Selecting a crystal from crystals of space group P31m by its minimum direct gap

To find which of 13 crystals of space group P31m reaches a minimum direct gap of 1.209 eV within 0.080 eV, the candidates are calculated in turn with PBEsol in VASP.

Previous calculations have determined the volume per atom of each candidate. These values are collected in the table below.

| candidate | volume per atom (Å³) |
|---|---|
| AlIn2B3N6 | 9.62 |
| MgCd5S6 | 24.41 |
| AlGa5N6 | 11.21 |
| Mg3Zn2CdO6 | 12.52 |
| Si5PbC6 | 11.37 |
| Al5GaAs6 | 22.89 |
| Zn6Te5Se | 27.00 |
| Al3GaB2As6 | 19.48 |
| MgCd5O6 | 15.46 |
| Al6SbAs5 | 23.88 |
| Al5InAs6 | 23.68 |
| Si5SnC6 | 11.14 |
| Sc2Al3InN6 | 12.49 |

Previous results for crystals of space group P31m point to a common trend, in which candidates with a larger volume per atom mostly have a smaller minimum direct gap. This trend is used to pick the next candidate. The search begins with Si5SnC6, which gives 2.296 eV. Since the value is too high, a candidate with a larger volume per atom is chosen next. This is Al3GaB2As6, whose volume per atom is 19.48 Å³, and its result is 0.531 eV. The last two results, joined by a straight line, meet the target at a volume per atom of about 16.28 Å³. Of the remaining crystals, MgCd5O6 (15.46 Å³) is closest. It gives 0.170 eV. With MgCd5O6, the result moved away from the target instead of toward it. The volume per atom is a useful guide but not a complete one, and the search continues. To bring the value up, the next candidate should have a smaller volume per atom. The choice is AlGa5N6, at 11.21 Å³, which gives 2.263 eV. By a straight line through the two latest results, the target lies near a volume per atom of 13.35 Å³. So next is Mg3Zn2CdO6, at 12.52 Å³: 1.263 eV. With this result inside the tolerance, the crystal is identified, and the workflow stops after five runs.